The question was at which biaxial strain in the (001) plane the product of resistivity and mean free path of Ti2Ag (I4/mmm) came to 15.6 ×10⁻¹⁶ Ω m², within 0.2 ×10⁻¹⁶ Ω m². This was answered by PBEsol calculations in the unnamed plane-wave code. Settings available for the runs: -1.5, 0, +1.5 and +3 %. Nothing in between could be run.

The first run, at -1.5 %, gave 11.8 ×10⁻¹⁶ Ω m². The first run had used a setting at one end of the range, and its result was too low. Only settings on one side were left, so +1.5 % came next. It gave 14.7 ×10⁻¹⁶ Ω m². A linear estimate placed the target at about +2.4 %. The run was made at +3 % instead, as the nearest possible setting, and gave 15.6 ×10⁻¹⁶ Ω m². That met the target within the tolerance. The search was closed after three runs.